Locating a required ionisation energy among single layers

Exercise: which of 11 single layers has an ionisation energy of 12.5 eV, within 0.1 eV? The ionisation energy is calculated with HSEsol in VASP, one candidate at a time. The geometries come from an earlier relaxation with another method, PBE. From earlier calculations, the candidates have the following values of band gap.

```json
[
  {"candidate": "GeSnF8", "band gap (eV)": 6.23},
  {"candidate": "MoSe2", "band gap (eV)": 1.95},
  {"candidate": "PbBr2", "band gap (eV)": 3.53},
  {"candidate": "Sc2Te2Se", "band gap (eV)": 1.41},
  {"candidate": "SnPbBr4", "band gap (eV)": 2.95},
  {"candidate": "Sc2GeTe4", "band gap (eV)": 1.51},
  {"candidate": "ZrPtSe4", "band gap (eV)": 1.48},
  {"candidate": "Sn2Se3S", "band gap (eV)": 1.41},
  {"candidate": "AlB3N4", "band gap (eV)": 5.19},
  {"candidate": "Bi2Sb2Te3SeS2", "band gap (eV)": 0.94},
  {"candidate": "BiSbBr6", "band gap (eV)": 3.22}
]
```

Use the trend found earlier for single layers: a larger band gap mostly means a higher ionisation energy.

1. The search begins with AlB3N4, giving 6.5 eV.
2. The result is below the target, so we move to a larger band gap and take GeSnF8, at 6.23 eV. Result: 12.5 eV.

This is the one looked for. It agrees with 12.5 eV within the tolerance.